Goal: the biaxial strain in the (100) plane that brings the volume per atom of HfTiNb2Si4 (Pm) to 15.69 Å³, within 0.03 Å³. Each run is a calculation with PET-OMAD-S in UPET. The calculations can be set up at -1.5, -0.75, 0, +0.75 and +1.5 %, and at no other settings.

First run: at -0.75 %, the value is 15.18 Å³. The value so far is too low. Since stretching a crystal usually gives it more volume, the next run moves to 0 %, which gives 15.34 Å³. A linear estimate from the last two points puts the target near +1.64 %. I run at +1.5 %, the closest setting, and get 15.69 Å³. This meets the target of 15.69 Å³ within the tolerance, which ends the search.